# Solution: choosing the biaxial strain in the (001) plane that gives SnSiO4 (Cmmm) its wanted maximum zone-centre phonon frequency without LO shift

Problem: at which biaxial strain in the (001) plane does the maximum zone-centre phonon frequency without LO shift of SnSiO4 (Cmmm) reach 820.3 cm⁻¹, within 3.0 cm⁻¹? Calculations with PBE in the unnamed plane-wave code answer this. Results can be obtained for -3, -2, -1 and 0 %, and for no other settings.

To begin, 0 % is tried, giving 801.8 cm⁻¹.

Result of the first run: too low, at an extreme setting. That leaves the settings on one side only. Next: −1 %, which gives 821.6 cm⁻¹.

That result is close enough to the target of 820.3 cm⁻¹, and the search stops after two runs.